This section concerns the biaxial strain in the (001) plane needed for the band gap of TiO2 (I4_1/amd) to reach 2.340 eV, within a tolerance of 0.020 eV. I ran PBE calculations in VASP at successive settings. Calculations can be carried out only at the following settings: -2.4, -1.2, 0, +1.2 and +2.4 %.

I began at 0 % and obtained 2.095 eV.
The result is too low, but one point cannot show the direction of change, so I added a run at -2.4 %. This gave 2.348 eV.
The result agrees with the target within the tolerance, and the search was complete after two runs.